A search over crystals that contain oxygen for a target volume per atom

The goal is a volume per atom of 19.52 Å³, within 0.40 Å³. The candidates are 12 crystals that contain oxygen. We compute them one by one using SevenNet-l3i5 in SevenNet. Before any run, we have the mean atomic mass of each candidate. It is listed below.

```
candidate                 mean atomic mass (u)
Bi4AsBrO4 (C2/m)                         105.5
In3Ag5O4 (Pm)                             79.0
WO3 (P4/nmm)                              58.0
HfSi3Ge2Sn2O16 (Pmm2)                     37.6
NbBO4 (I4_1/amd)                          28.0
YAlO3 (cubic perovskite)                  32.8
Ti3NbO8 (C222)                            30.4
Cu2SiO3 (Cmc2_1)                          33.9
Sc6In2O (Fm-3m)                           57.3
TaBi2PO8 (Cm)                             63.2
Li2Mn3CuO8 (R-3m)                         26.4
NaLiSc4Au2O8 (P-1)                        45.7
```

Among crystals that contain oxygen, earlier results link the two properties. A higher mean atomic mass mostly comes with a larger volume per atom. That guides the next choice.

First up is HfSi3Ge2Sn2O16, which gives 10.17 Å³. We fell short. So we pick Bi4AsBrO4, which has a higher mean atomic mass of 105.5 u. The result is 20.35 Å³. That is too high. So we want a crystal whose mean atomic mass is lower. We take In3Ag5O4, with a mean atomic mass of 79.0 u. It gives 19.28 Å³. This is close enough to 19.52 Å³. So this crystal is the one we wanted.